# Screening crystals of space group P4/mbm for a target density

We are given 12 crystals of space group P4/mbm and wish to find one whose density lies within 0.2 g/cm³ of 8.7 g/cm³. The density is computed for a single candidate at a time, with PET-OMAD-S in UPET 0.3.1. For every candidate the mean atomic mass is known beforehand, as listed here.

| candidate | mean atomic mass (u) |
|---|---|
| Nb3C2 | 60.55 |
| NaTaO3 | 50.39 |
| WSe3 | 105.19 |
| LaB2C2 | 36.91 |
| Zr3Ga2 | 82.62 |
| LiTaO3 | 47.18 |
| YB2C2 | 26.91 |
| Li2Ga5 | 51.79 |
| La2CdRh2 | 119.21 |
| Li2Pb5 | 149.98 |
| ScB2C2 | 18.12 |
| SrHfO3 | 62.82 |

In earlier results for crystals of space group P4/mbm, those with a higher mean atomic mass have mostly had a higher density, so we choose candidates with this in mind. The search opens with NaTaO3, which gives 7.0 g/cm³. Since the value is too low, we choose Zr3Ga2, with a higher mean atomic mass of 82.62 u, and obtain 7.1 g/cm³. That is too low, so we turn to a crystal with a higher mean atomic mass: La2CdRh2, whose mean atomic mass is 119.21 u. It gives 8.8 g/cm³. So this is the crystal we were seeking, and no further candidates need be examined.